The aim of this numerical experiment is to find, among 8 films with (010) faces that contain oxygen, one whose electron affinity is 5.467 eV within 0.100 eV. The electron affinity is calculated with r2SCAN+rVV10 in VASP 6.6.1, one candidate at a time. As a preliminary step, the crystal structures had been relaxed with PBEsol, and these structures were then used unchanged.

Values of the band gap from earlier calculations are available for all candidates and are listed below.

```
candidate       crystal structure                    film  band gap (eV)
Li2AlGaO4(010)               C2/m                   4.3 Å           2.50
Ta2O5(010)                   Cmmm                  19.5 Å           1.32
ZrHfO4(010)                P2_1/m                   7.1 Å           4.01
LiHC2O2(010)                  P-1                   4.7 Å           3.19
ScTaO4(010)                  P2/c                  11.4 Å           4.47
V2SO4(010)                      –  12 Å, S at the surface           1.30
SiGeO4(010)                  Cmmm                  12.3 Å           2.89
Na2LiN3O6(010)               Imm2                  10.3 Å           2.77
```

In earlier results for films with (010) faces that contain oxygen, those with a larger band gap have mostly shown a smaller electron affinity, and the selection of candidates relies on this.

The first candidate is Na2LiN3O6(010), for which the electron affinity comes out as 2.709 eV. Because the last result is too low, we move to V2SO4(010), whose band gap of 1.30 eV is smaller. The calculation yields 5.665 eV. By a straight line through the last two results, the target lies near a band gap of 1.40 eV. Ta2O5(010) comes closest among the rest (1.32 eV) and gives 4.560 eV. In total, three runs were carried out, and the search ends without locating the wanted crystal. From the trend in the results and the guiding rule, its band gap ought to lie between 1.30 eV and 1.32 eV, but the remaining candidates all fall outside this window. The nearest value found belongs to V2SO4(010) and amounts to 5.665 eV.